The question here is at which pressure the volume per atom of Y3NbO7 (Cmmm) reaches 12.720 Å³, within 0.060 Å³. Calculations with r2SCAN in VASP are used to answer it. Only the settings 0, 5, 10 and 20 GPa were available for the runs.

At 0 GPa, the first run yields 13.432 Å³. It is known that pressure lowers the volume per atom. With the present value too high, the next run therefore uses 10 GPa, which yields 12.701 Å³. The tolerance is satisfied at this point, which concludes the search.